Using VASP with LAK, the workflow calculates the formation energy of 12 crystals that contain bismuth one by one until it finds a value of −1.5088 eV/atom, within 0.0700 eV/atom. The mean atomic mass of every candidate is already known and is listed in the table below.

| candidate | mean atomic mass (u) |
|---|---|
| Sr2TaBiO6 (R-3) | 66 |
| Sr2BiSbO6 (C2/m) | 60 |
| AlBiO3 (R3c) | 57 |
| NbVBi2O8 (I-4m2) | 57 |
| Bi2TeO2 (I4/mmm) | 116 |
| SrBi2O6 (P-31m) | 67 |
| LaAl2BiO6 (P4/mmm) | 50 |
| SnPbBi2Cl2O4 (Amm2) | 88 |
| ScBiO3 (P3m1) | 60 |
| AlPb2BiO6 (P4/mmm) | 75 |
| LiV4BiO12 (P-1) | 34 |
| TaRuBi (half-Heusler) | 164 |

Among crystals that contain bismuth, earlier results show that those with a higher mean atomic mass mostly have a higher formation energy. This guides the choice of the next candidate.

The search starts with Sr2BiSbO6, and the calculation gives −2.3278 eV/atom. With the last result too low, SnPbBi2Cl2O4 is chosen next for its higher mean atomic mass of 88 u. Its calculation gives −1.5427 eV/atom. The result matches the target of −1.5088 eV/atom within the tolerance, so the search stops with this crystal.